The aim was to identify the biaxial strain in the (010) plane at which ScVMo2 (P2/m) has a mean nearest-neighbour distance of 2.704 Å, within 0.003 Å. To this end, PET-MAD-S 1.6 calculations were carried out with UPET 0.3.1. Runs can be performed only at the settings -1.5, 0, +1.5 and +3 %, and no intermediate values are accessible.

A value of 2.689 Å resulted from the initial run at 0 %. A second run at +1.5 % was made to determine the direction, since the first value was too low. It yielded 2.669 Å. A linear estimate based on the last two results places the target near −1.1 %. The closest available setting is −1.5 %, at which 2.706 Å was obtained. This is within the tolerance, and the search was therefore ended.

For reference, the runs discussed above are tabulated below in the order in which they were made.

```
strain (%),mean nearest-neighbour distance (Å)
0,2.689
1.5,2.669
-1.5,2.706
```